**Selecting from crystals of space group P4mm by band gap**

Which of 15 crystals of space group P4mm has a band gap of 2.36 eV, to within 0.10 eV? We calculate the band gap with PBE in GPAW, one candidate at a time. The crystal structures had been relaxed beforehand with a different method, r2SCAN.

The table below gives the known mean atomic mass of each candidate.

```
candidate  mean atomic mass (u)
ZrNbPb2O6                 69.45
MgTiO3                    24.03
MgZrO3                    32.71
TiCuRhW                   99.54
ZnPbSe2                  107.63
WMoSi3Ge                  72.78
ZnPbO2                    76.14
BaTiO3                    46.64
TiPbS3                    70.25
SrCaHf2O6                 58.07
HfTiPb2O6                 73.68
TiPbSe3                   98.40
AlRhRuW                  103.70
SnPbI2F2                 102.95
SnPbBr2F2                 87.29
```

We choose with a rule drawn from earlier results for crystals of space group P4mm: a higher mean atomic mass mostly means a smaller band gap.

We start with TiPbS3, whose band gap comes out as 0.21 eV. To bring the value up, we pick MgTiO3, whose mean atomic mass of 24.03 u is lower. This yields 2.97 eV. From a straight line through the last two results, the target should lie at a mean atomic mass of about 34.25 u. Among the remaining crystals, MgZrO3 is closest with 32.71 u. Its result is 2.41 eV. This is the crystal we were looking for, and the search ends here.